The aim is the biaxial strain in the (0001) plane giving Li2TaNbO6 (R3) an in-plane stress of -4.82 GPa, within 0.50 GPa, found by PBEsol calculations in VASP 6.6.1. Results are available solely for -2, -1, +1 and +2 %.

Initially, at -1 %, the value is -2.36 GPa.

The result is too high, and because more stretching needs more tensile stress, the correction points toward -2 %. The run there gives -4.91 GPa.

This is within the tolerance of the target, and the search ends.